Search over strain along [110] under uniaxial stress for a target density in TiAl3 (I4/mmm)

Task for TiAl3 (I4/mmm): tune the strain along [110] under uniaxial stress until the density hits 3.41 g/cm³, within 0.01 g/cm³. All runs use MACE-MPA-0 in MACE 0.3.16. The only settings we can calculate are -2, -1, 0, +1 and +2 %.

First run at +2 %: 3.38 g/cm³. We know that stretching a crystal usually lowers its density. With the value too low, the next setting is 0 %, and it returns 3.43 g/cm³. The linear estimate from the last two runs points to +0.8 %. We run at +1 %, the closest setting we have, and get 3.41 g/cm³. This is within the tolerance, so the search stops here.